Which of 11 crystals that contain carbon has a band gap of 4.0 eV, within 0.1 eV? Candidates are calculated one by one with PBE0 in VASP. These calculations used structures already relaxed with PBEsol. For all candidates, the mean atomic mass is available beforehand:

| candidate | structure | mean atomic mass (u) |
|---|---|---|
| HfSiC2 | R3m | 57.65 |
| NaCSN | R3m | 20.27 |
| SrC2S2N2 | C2/c | 29.11 |
| SnC | zinc blende | 65.36 |
| SiC | zinc blende | 20.05 |
| TiSi3C4 | P-4m2 | 22.52 |
| SiC | wurtzite | 20.05 |
| SnC | wurtzite | 65.36 |
| GeC | wurtzite | 42.32 |
| In2CS | P3m1 | 68.43 |
| Ga2CS | P3m1 | 45.88 |

The choice rests on earlier results for crystals that contain carbon. There, the band gap is mostly smaller where the mean atomic mass is higher. The first candidate is In2CS. Its band gap comes out as 1.1 eV. To bring the value up, the next candidate has a lower mean atomic mass: SrC2S2N2 (29.11 u). It returns 5.7 eV. The last two points suggest, on a straight line, a mean atomic mass of about 43.64 u. With 42.32 u, GeC is the closest remaining choice, giving 4.0 eV. That matches 4.0 eV within the tolerance, so this is the crystal.